The goal is to find, among 10 crystals of space group Pmm2, one with a minimum direct gap of 3.05 eV to within 0.10 eV. We compute the minimum direct gap candidate by candidate, using PBEsol in Quantum ESPRESSO 7.5.

Here is the formation energy for every candidate, taken from earlier calculations:

```
candidate	formation energy (eV/atom)
BaHf2PbO6	-3.0262
YAl2InN4	-0.9460
W3MoO12	-2.1300
AlGa3SbAs3	-0.2704
LiZr2BiO6	-2.6058
Sr2ZrHfO6	-3.3990
SrMgHfTiO6	-3.1205
Zr2GaAuO6	-2.1895
Ca2ZrSnO6	-2.7422
HfTi2Pb3O9	-2.4724
```

We can lean on earlier results here. For crystals of space group Pmm2, a higher formation energy mostly comes with a smaller minimum direct gap.

Our first calculation is for BaHf2PbO6, which comes to 3.70 eV.

The result exceeds the target, and the search turns to a higher formation energy. The choice is LiZr2BiO6, at -2.6058 eV/atom, which yields 2.70 eV.

A straight line through the last two results puts the target at a formation energy of about -2.7529 eV/atom. Of the candidates left, Ca2ZrSnO6 is nearest, at -2.7422 eV/atom, and gives 3.04 eV.

So this is the crystal we were looking for.